We searched 14 crystals of space group Cm for one with a formation energy of -2.845 eV/atom, within 0.100 eV/atom. Each candidate was calculated in turn with PBEsol in VASP 6.6.1.

The table lists the mean atomic mass of each candidate, which was already known.

| candidate | mean atomic mass (u) |
|---|---|
| ScGa2In3As6 | 82 |
| Ti2TaVO8 | 38 |
| InSbTe2Se | 114 |
| TaWMo2As6 | 101 |
| CdSn5O6 | 67 |
| BaCaZrNbO6 | 46 |
| ZrTiV2O8 | 31 |
| Na2ZnSnSe3S | 62 |
| CoNi2PdSi8 | 42 |
| ScBiO3 | 60 |
| Zn3SeS2 | 57 |
| Y2ZrHfO7 | 51 |
| VMn3In2B4 | 49 |
| Zn3HgSe4 | 89 |

For crystals of space group Cm, earlier results show that the formation energy is mostly higher where the mean atomic mass is higher. The search made use of this.

For Zn3SeS2, the first candidate, the formation energy is -0.757 eV/atom. The result exceeds the target. ZrTiV2O8, with its lower mean atomic mass of 31 u, gives -2.840 eV/atom. The result is within the tolerance, so the search ends with this crystal after two runs.